# Finding the biaxial strain in the (0001) plane at which Al2O3 (R-3c) reaches a target minimum optical phonon frequency

For Al2O3 (R-3c), a minimum optical phonon frequency of 310.5 cm⁻¹ is wanted, within 0.7 cm⁻¹. The biaxial strain in the (0001) plane that gives it is found from PBEsol calculations in VASP 6.6.1. Available settings: -3, -2, -1 and 0 %. No other settings can be run.

A first run at -1 % gives 305.4 cm⁻¹. This result is too low. To find the direction, a second run is needed. At -2 %, it gives 310.2 cm⁻¹. This lies within the tolerance of the target. The search is finished after two runs.